The question addressed is which of 9 sheets that contain sulfur has an ionisation energy of 6.0 eV, within 0.1 eV. The ionisation energy is calculated one candidate at a time with PBE0@PBE in GPAW. Before the values were calculated, the structures were relaxed with rev-vdW-DF2. For each candidate, the band gap has been determined in earlier calculations. These values are collected in the table below.

| candidate | form | band gap (eV) |
|---|---|---|
| GeS | 4 layers | 2.560 |
| PtSnS4 | single layer | 2.749 |
| GeSnSeS | 2 layers | 1.909 |
| W2SeS3 | 4 layers | 2.189 |
| ZrSeS | 2 layers | 2.179 |
| WMoS4 | 2 layers | 2.530 |
| SnPS3 | 2 layers | 2.866 |
| MoS2 | 3 layers | 2.314 |
| WS2 | 5 layers | 2.264 |

For sheets that contain sulfur, it is known from earlier results that a larger band gap mostly goes with a higher ionisation energy. Candidates are chosen with this in mind.

A first calculation was made for GeSnSeS, giving 5.2 eV. The value is too low. The search moves to a larger band gap. For MoS2, with 2.314 eV, the result is 5.9 eV. This is the crystal that was looked for, and no further candidates are examined. In total, two runs were required.